Here 12 crystals that contain sulfur are checked one at a time for a volume per atom of 17.587 Å³, to within 0.300 Å³, using rMS-RPBEl in VASP. Already known for all candidates is the mean atomic mass, listed below.

```
candidate     structure  mean atomic mass (u)
AlAgSeS      I2_12_12_1                 61.47
AgBS2             I-42d                 45.70
Zr2HfTiS4O4          C2                 50.09
Zr2HfTiS6O2          C2                 52.76
MgHgS2             P3m1                 72.25
MgCdS2             P3m1                 50.21
TiS2             Pca2_1                 37.33
MgZnS2             P3m1                 38.45
LiBS2             I-42d                 20.47
Au2S              Pn-3m                142.00
HfS2             Pca2_1                 80.87
ZrS2             Pca2_1                 51.78
```

For crystals that contain sulfur, the mean atomic mass and the volume per atom have mostly risen together in earlier results. So we pick candidates with that in mind.

For AlAgSeS, the first candidate, the calculation gives 23.330 Å³.

That is too high, so next is a crystal with a lower mean atomic mass. This is LiBS2, at 20.47 u, and it gives 15.096 Å³.

By a linear estimate, the target needs a mean atomic mass of about 32.87 u. Among the remaining crystals, TiS2 is closest at 37.33 u. Its result is 17.674 Å³.

This is the one. No further candidates are needed.